# Searching for a wanted maximum gap near the Fermi level across molybdenum-doped crystals

Which of these 13 molybdenum-doped crystals has a maximum gap near the Fermi level of 0.8 eV, to within 0.1 eV? To find out, we calculate the maximum gap near the Fermi level for one candidate at a time, using r2SCAN in VASP 6.6.1. The following table gives one value per candidate: its distance to the site's neighbours, as found in earlier calculations.

\begin{tabular}{lrrr}
\hline
candidate & crystal structure & defect & mean distance to neighbours (Å) \\
\hline
Mn3WO6 & R-3 & Mo-doped, cell of 40 atoms & 1.94 \\
ZnSnP2 & I-42d & Mo-doped, cell of 40 atoms & 2.38 \\
Sr3V2O8 & R-3m & Mo-doped, cell of 26 atoms & 1.82 \\
K2NbBiO6 & Fm-3m & Mo-doped, cell of 40 atoms & 1.96 \\
AgReO4 & I4\_1/a & Mo-doped, cell of 24 atoms & 1.79 \\
SnO2 & P4\_2/mnm & Mo-doped, cell of 24 atoms & 2.04 \\
WO3 & P-42\_1m & Mo-doped, cell of 32 atoms & 1.93 \\
ZrO2 & P4\_2/nmc & Mo-doped, cell of 24 atoms & 1.98 \\
LiV2O5 & Pnma & Mo-doped, cell of 32 atoms & 1.79 \\
InAs & zinc blende & Mo-doped, cell of 32 atoms & 2.45 \\
YNbO4 & P2/c & Mo-doped, cell of 24 atoms & 1.89 \\
LaTaO4 & P2\_1/c & Mo-doped, cell of 24 atoms & 1.98 \\
LuYTa2O8 & C2 & Mo-doped, cell of 24 atoms & 1.88 \\
\hline
\end{tabular}

Among molybdenum-doped crystals, a larger distance to the site's neighbours mostly goes together with a smaller maximum gap near the Fermi level, as earlier results show. This gives us a useful hint for choosing the next candidate.

The first candidate is Mo-doped Sr3V2O8. Its maximum gap near the Fermi level comes out as 3.9 eV.

The result is above the target. Moving to a larger distance to the site's neighbours leads to Mo-doped ZnSnP2, whose distance to the site's neighbours is 2.38 Å. The calculation gives 0.8 eV.

That is within the tolerance, which means we have found the crystal we wanted.